Here we search among 8 crystals of space group P3_121 for a crystal with a density of 4.40 g/cm³, give or take 0.30 g/cm³. Each candidate is calculated separately with PBE in SIESTA.

For each candidate the mean atomic mass is known in advance, as the following table shows.

| candidate | mean atomic mass (u) |
|---|---|
| HgSe | 140 |
| B2O3 | 14 |
| GeO2 | 35 |
| Al2O3 | 20 |
| SiO2 | 20 |
| Ga2O3 | 37 |
| HgS | 116 |
| TiO2 | 27 |

We can let earlier results guide the search. Among crystals of space group P3_121, those with a higher mean atomic mass have mostly also shown a higher density.

A first calculation for HgSe gives 9.77 g/cm³.

Since the result is too high, the next candidate should have a lower mean atomic mass. Ga2O3, at 37 u, gives 4.44 g/cm³.

This result, 4.44 g/cm³ for Ga2O3, is close enough to 4.40 g/cm³, so the search is complete after two runs.